Target: a minimum direct gap of 3.47 eV, within 0.10 eV. Candidates: 9 crystals that contain silicon. Method: PBE in CP2K 2026.2, one calculation at a time. From earlier calculations, the mean nearest-neighbour distance is known for every candidate. It is listed below.

| candidate | structure | mean nearest-neighbour distance (Å) |
|---|---|---|
| Si4Ge | C2 | 2.3782 |
| Si5Sn | P3m1 | 2.4012 |
| Si2SnCO8 | Immm | 1.6975 |
| Hf2SiGeO8 | Pmmm | 1.9338 |
| SiGe2SnO8 | Cmmm | 1.8826 |
| SiGe | P2_1/m | 2.3960 |
| ZrTi2SiO8 | P-1 | 1.8806 |
| Si5Ge6Sn | C2 | 2.4465 |
| SiPbB2O6 | R-3 | 1.5529 |

Earlier results for crystals that contain silicon show a trend. Those with a larger mean nearest-neighbour distance mostly have a smaller minimum direct gap. This guides the choice.

Start with SiGe. Result: 0.67 eV. The last result is too low. So a crystal with a smaller mean nearest-neighbour distance is next: Si2SnCO8, with 1.6975 Å. It gives 2.40 eV. Since the result is too low, the next candidate has a smaller mean nearest-neighbour distance. This is SiPbB2O6, with 1.5529 Å. Its result: 4.63 eV. After three runs, no crystal was found. The wanted crystal should have a mean nearest-neighbour distance from 1.5529 Å to 1.6975 Å. This follows from the results and from the rule that guided the search. None of the remaining candidates falls in that window. The nearest value came from Si2SnCO8: 2.40 eV.